The band gap of KCl (rock salt) as a function of share of Cl replaced by I

For KCl (rock salt), the band gap depends on the share of Cl replaced by I. We look for the setting that gives 4.79 eV, within 0.05 eV, using MS2 in GPAW 26.7.0. Before these calculations, each structure had been relaxed with PBEsol. The choice is restricted. Runs are possible at 0, 25, 50, 75 and 100 %, and not at values in between.

A first calculation at 25 % gives 5.32 eV. Too high. Since one run gives no direction, the next run is at 75 %, and it yields 4.89 eV.

The direction was right and the step too short. A run further on, at 100 %, gives 4.76 eV. This is within the tolerance of the target, so the search ends after three runs. If we interpolate between the runs, 4.79 eV is reached exactly at roughly 94.2 %.

Here are all the runs from this text, set out in order. The first row is the first run made.

| share replaced (%) | band gap (eV) |
|---|---|
| 25 | 5.32 |
| 75 | 4.89 |
| 100 | 4.76 |